The question is which biaxial strain in the (0001) plane brings the in-plane stress of Na2TiMoO6 (R3) to -8.438 GPa within 0.700 GPa. I calculate this with PET-OMAD-S in UPET. The available settings are -3, -1.5, +1.5 and +3 %, and I have no runs between them.

The run at +1.5 % comes first and gives 3.435 GPa. Because more stretching needs more tensile stress and the current value is too high, the next setting to try is -1.5 %. It gives -3.941 GPa.

A linear estimate gives about -3.3 %. The nearest setting to that is -3 %, where the result is -8.458 GPa. This is within the tolerance, so I stopped after three runs.